The minimum direct gap across crystals that contain aluminium and the crystal closest to a target

We are looking among 10 crystals that contain aluminium for one with a minimum direct gap of 1.764 eV, give or take 0.200 eV. Each candidate is calculated separately with rSCAN in Quantum ESPRESSO. Structure relaxation was done first, with PBE, and the values here build on those structures. This table gives the known mean atomic mass for every candidate.

```
candidate                 mean atomic mass (u)
La2ScAlO6 (R-3)                             45
La2YAlO6 (R-3)                              49
ScAlN2 (P4/mmm)                             25
AlAgB4C4 (P2/m)                             23
NbAlO4 (Cmmm)                               31
ScAlN2 (P3m1)                               25
KAlMo2O8 (P-3m1)                            32
BaAlSiH (P3m1)                              48
Y3AlN4 (P-43m)                              44
YAlO3 (cubic perovskite)                    33
```

In earlier results for crystals that contain aluminium, the minimum direct gap was mostly larger where the mean atomic mass was higher. This tells us which candidate to try next. The first candidate is ScAlN2 (P4/mmm), and its minimum direct gap comes out as 1.179 eV. That is too low, so the next pick has a higher mean atomic mass: NbAlO4, at 31 u. It gives 1.837 eV. That is close enough to 1.764 eV. This crystal is the answer, and the search took two runs.